Target: a volume per atom of 12.955 Å³ for WMoO6 (P2_1/m), with a tolerance of 0.010 Å³. We vary the biaxial strain in the (001) plane and calculate each case with rev-vdW-DF2 in VASP 6.6.1. Only 0, +1, +2 and +3 % are possible settings for a run here.

The first run, at +2 %, gives 12.875 Å³.

The value so far is too low. Since stretching a crystal usually gives it more volume, the next setting to try is +3 %, and it gives 12.958 Å³.

That is within the tolerance, so the search stops here.

For exactly 12.955 Å³, interpolation gives a setting of about +2.96 %.